The aim is to identify which of 15 crystals that contain silicon has a mean nearest-neighbour distance of 2.55 Å within 0.01 Å. Candidates are calculated one after another with PBEsol in VASP.

Known values of the mean atomic mass for the candidates are collected in the table below.

```
candidate         structure  mean atomic mass (u)
Ti10SiGe5              Amm2                    54
TiCo6Si3Ge3            P6mm                    54
NbWSi4               P2_1/m                    65
NiPdSiGe             Pmc2_1                    66
NbPdW2Si5                Cm                    79
NiPdSi         half-Heusler                    64
ScCuSi                P-62m                    46
Lu2TaNbSi4O16         P-4m2                    41
Co2Ru3Si10           I4/mmm                    47
W2MoSi4Ge2             Fmm2                    80
Si15Ge                 P3m1                    31
CoNiPtSi6              P3m1                    53
FeNi2Si             Heusler                    50
Zr2Si3Ge               Amm2                    57
Cd2CuAuSi2             F222                    90
```

Candidates are selected using a trend found in earlier results for crystals that contain silicon: those with a higher mean atomic mass mostly have a larger mean nearest-neighbour distance. For NbWSi4, the first candidate, the calculated mean nearest-neighbour distance is 2.63 Å. A lower mean atomic mass is sought in the next candidate because the last result lies above the target. This leads to Zr2Si3Ge, with 57 u, which gives 2.58 Å. A linear estimate from the last two results places the target near a mean atomic mass of 52 u. The closest remaining candidate is CoNiPtSi6, at 53 u, which yields 2.31 Å. The last result falls short of the target. A candidate with a higher mean atomic mass is therefore calculated: Ti10SiGe5 (54 u), which yields 2.56 Å. This is within the tolerance around the target of 2.55 Å, so this crystal is the one sought. The search is ended after four runs.